Finding the biaxial strain in the (010) plane that gives HfTiO4 (Pmn2_1) a chosen density

For HfTiO4 (Pmn2_1), a density of 4.360 g/cm³ is targeted, with a tolerance of 0.009 g/cm³. The biaxial strain in the (010) plane is varied, and each setting is calculated with MACE-MPA-0 in MACE 0.3.16. The calculations are available only at the following settings: -3.6, -2.4, -1.2 and 0 %.

At 0 %, the result is 4.178 g/cm³.

It is known that stretching a crystal usually lowers its density. With the current value too low, this fixes the side on which the next setting lies. The run at -2.4 % gave 4.273 g/cm³.

A straight line through the last two runs reaches the target at about -4.6 %. The nearest available setting is -3.6 %, which gives 4.359 g/cm³.

The result meets the target of 4.360 g/cm³ within the tolerance. No further run is needed, and the search ends after three runs.

The complete set of runs is given below in the order of execution.

| strain (%) | density (g/cm³) |
|---|---|
| 0 | 4.178 |
| -2.4 | 4.273 |
| -3.6 | 4.359 |